The question: at which biaxial strain in the (0001) plane does the effective hole mass of MgAl2O4 (R3m) reach 1.940 mₑ, within 0.020 mₑ? We answer it with PBE calculations in SIESTA 5.4.2. Only -1.5, -1, -0.5 and 0 % can be used as settings.

First run: −1 %. Result: 1.666 mₑ. This is too low. One run does not show which way to go. So a second run is made at −1.5 %. It gives 1.614 mₑ. The value moved away from the target. So we go the other way, to −0.5 %. This gives 1.772 mₑ. The value moved the right way. It is still short of the target. At 0 %, further on, it is 1.950 mₑ. The result lies within the tolerance, so the search is over.

Table of runs, in the order made:

```
strain (%)  hole mass (mₑ)
−1                   1.666
−1.5                 1.614
−0.5                 1.772
0                    1.950
```